One candidate at a time, PBE+U calculations in VASP give the formation energy of 8 crystals of space group P6_3mc that contain cobalt, until one reaches −0.349 eV/atom within 0.050 eV/atom. Earlier calculations provide the volume per atom for the candidates as follows.

```
candidate,volume per atom (Å³)
Eu3Dy5Ga3Co,26.87
K6CoO4,19.32
Cs3K3CoO4,23.53
Gd8CoHg3,27.80
Gd8Ga3Co,26.43
Gd8Mg3Co,28.91
Na3CoAg3O4,14.33
Eu8Al3Co,32.66
```

The choice of candidate follows a trend from earlier results for crystals of space group P6_3mc that contain cobalt: where the volume per atom is larger, the formation energy is mostly higher as well. The first candidate is Eu8Al3Co, with a formation energy of −0.021 eV/atom. With the value too high, Gd8Mg3Co follows, with a smaller volume per atom of 28.91 Å³. It yields −0.023 eV/atom. To lower the result, the search moves to a smaller volume per atom, choosing Gd8Ga3Co (26.43 Å³). Its result is −0.330 eV/atom. This crystal meets the target of −0.349 eV/atom, found after three runs.